Which of 10 crystals of three elements has a band gap of 0.7 eV, within 0.1 eV? Band gap is calculated one candidate at a time with PBE+D3(BJ) in Quantum ESPRESSO. Structures were relaxed beforehand with PBEsol. Mean atomic mass, already known, for each candidate:

| candidate | mean atomic mass (u) |
|---|---|
| K4HF3 (P4/mmm) | 27 |
| MgZn3O4 (Imm2) | 36 |
| Mg2SeS (R3m) | 40 |
| Hg3Se2S (Imm2) | 132 |
| CsHgF3 (cubic perovskite) | 78 |
| Ca3AsP (Pmm2) | 45 |
| Ga2InP3 (P3m1) | 58 |
| MgZnSe2 (R3m) | 62 |
| Li4PCl (R-3m) | 16 |
| GaCuTe2 (P4/mmm) | 97 |

For crystals of three elements, earlier results link a higher mean atomic mass mostly to a smaller band gap, which guides the next choice.

Beginning with MgZnSe2, the result is 1.7 eV. To bring the result down, GaCuTe2 was tried, having a higher mean atomic mass of 97 u. It gives 0.0 eV. The last two results, joined by a straight line, reach the target at a mean atomic mass of approximately 83 u. The next candidate is therefore CsHgF3 (78 u), giving 0.7 eV. This crystal lies within tolerance of the target, and the search is complete.